Finding the strain along [1-100] under uniaxial stress that gives Mg2Cu (P6_222) a set mean nearest-neighbour distance

Using PET-MAD-S 1.6 in UPET, we searched for the strain along [1-100] under uniaxial stress giving a mean nearest-neighbour distance of 2.6775 Å for Mg2Cu (P6_222), to within 0.0010 Å. Only the settings -2, -1, 0, +1 and +2 % were accessible to the calculations.

Starting at 0 %, we obtained 2.6756 Å.
Because stretching a crystal usually moves its atoms apart, and the value so far was too low, we moved to +1 %. It gave 2.6781 Å.
This was within the tolerance, and the search ended after two runs.